Among 13 crystals of space group Imm2, a crystal with a band gap of 4.00 eV, within 0.20 eV, is sought. Each candidate is calculated in turn with PBEsol using VASP 6.6.1.

The candidates and their known mean atomic mass are as follows.

```
candidate     mean atomic mass (u)
Mg7Se6S                         48
HfTiTaO6                        56
SrHfAl2O6                       42
TaNb2P3                         77
Mg3Be2O5                        17
Zr2Pb4Sb2O13                    70
MgCd4Se4S                       82
Ge2N2O                          38
Cd2SnSeS2                       81
YSc2AlInN5                      39
CrCoCu                          58
AlGa2P2N                        40
MgZn4O5                         37
```

Among crystals of space group Imm2, those with a higher mean atomic mass have mostly had a smaller band gap in earlier results, and the search uses this as a guide. Candidate 1 is AlGa2P2N, and the result is 0.35 eV. This is below the target, so the next candidate has a lower mean atomic mass: Mg3Be2O5, with a mean atomic mass of 17 u. It gives 4.05 eV. The search ends here, since this crystal meets the target within the tolerance.